There are 8 crystals that contain titanium to choose from. We want one with a maximum zone-centre phonon frequency without LO shift of 613.83 cm⁻¹, give or take 10.00 cm⁻¹. Each candidate is calculated in turn with PET-OMat-S in UPET. Earlier calculations supply one number per candidate: its bulk modulus. The table gives these numbers.

```
candidate              bulk modulus (GPa)
TiNi2Cu (R3m)                       149.9
TiTaC (P3m1)                        182.4
TiZnNiCu (P4mm)                     126.4
HfTi2C3 (Immm)                      244.9
ZrTi2TaSi8 (C222)                   141.0
TiAlCoRh (P4mm)                     171.3
TiCoAs (half-Heusler)               155.5
ZrTiSi (P4/nmm)                     122.9
```

A rule of thumb guides the next pick. In earlier results for crystals that contain titanium, those with a higher bulk modulus mostly have a higher maximum zone-centre phonon frequency without LO shift. TiZnNiCu comes first. It gives 257.82 cm⁻¹. To bring the value up, we need a higher bulk modulus. HfTi2C3 has 244.9 GPa and gives 650.94 cm⁻¹. That is too high. So the next crystal should have a lower bulk modulus. We pick TiTaC, with 182.4 GPa. It gives 613.67 cm⁻¹. That is close enough to 613.83 cm⁻¹. The search among the crystals ends here.